The aim here is to find the biaxial strain in the (100) plane for which ZrGePb2N4 (Cm) has a band gap of 1.641 eV, within 0.010 eV, using PBEsol calculations in Quantum ESPRESSO. Runs are limited to -3, -2, -1 and 0 %, and no intermediate settings are available.

A first calculation is made at 0 % and gives 1.716 eV.

At the extreme setting used first, the value was too high. Settings on one side are therefore the only ones left, and −1 % was tried next. It gave 1.644 eV.

With this, the target of 1.641 eV is met within the tolerance, and the search stops here.